Setting the density of As4P3Cl3 (Pc) by adjusting the biaxial strain in the (001) plane

The aim is to find the biaxial strain in the (001) plane giving As4P3Cl3 (Pc) a density of 3.41 g/cm³, accurate to 0.01 g/cm³. Each run is a PBE+D3(BJ) calculation in VASP. The runs are restricted to 0, +0.75, +1.5 and +2.25 %. No other settings can be used.

At +0.75 %, the first value obtained is 3.44 g/cm³. So far the result is too high, and we know that stretching a crystal usually lowers its density. That points to +2.25 % as the next setting. It gives 3.37 g/cm³.

A straight line through the last two runs reaches the target at about +1.39 %. The nearest available setting is +1.5 %, which gives 3.41 g/cm³. That is close enough to the target of 3.41 g/cm³, and the search stops after three runs.

For reference, all runs are set out here in chronological order.

\begin{tabular}{lr}
\hline
strain (\%) & density (g/cm³) \\
\hline
0.75 & 3.44 \\
2.25 & 3.37 \\
1.5 & 3.41 \\
\hline
\end{tabular}